The biaxial strain in the (111) plane at which Cs2NaMoF6 (Fm-3m) attains a chosen density

For Cs2NaMoF6 (Fm-3m), we searched for the biaxial strain in the (111) plane that brings the density to 4.64 g/cm³, allowing a deviation of 0.01 g/cm³, using PET-OMat-S as implemented in UPET 0.3.1. Runs are available at -2.4, -1.2, 0, +1.2 and +2.4 % and at no other settings.

Our first calculation was done at 0 %. It yields 4.49 g/cm³.

The value so far is too low. Since stretching a crystal usually lowers its density, the next run moved to -2.4 %, which gave 4.64 g/cm³.

That result lies within the tolerance, and no further runs were needed. The search took two runs in total.